Tuning the minimum direct gap of InP (wurtzite) by strain along [0001] under uniaxial stress

The aim is to find the strain along [0001] under uniaxial stress at which InP (wurtzite) has a minimum direct gap of 0.566 eV, within 0.010 eV. Method: PBEsol in GPAW. Calculations can be done at 0, +1.2, +2.4 and +3.6 % and at no other setting.

The first run, at 0 %, gives 0.658 eV.

Starting at the extreme setting left a value that is too high. Every remaining setting lies on one side. The next run uses +1.2 % and gives 0.567 eV. That result is close enough to 0.566 eV. The search stops after two runs.